Finding the biaxial strain in the (11-20) plane that gives Hf2S (P6_3/mmc) a chosen density

Calculations with PBE in GPAW are used to find the biaxial strain in the (11-20) plane at which the density of Hf2S (P6_3/mmc) comes to 10.95 g/cm³, within 0.01 g/cm³. Runs are possible at -0.5, 0, +0.5 and +1 %, and not at any setting in between.

The search starts at 0 %, with a result of 11.01 g/cm³. It is known that stretching a crystal usually lowers its density. As the value obtained so far is too high, the search moves to +1 %, and the result there is 10.89 g/cm³. A straight line through the last two runs reaches the target at about +0.50 %. The nearest available setting is +0.5 %, which gives 10.95 g/cm³. The result lies within the tolerance, and the search stops here.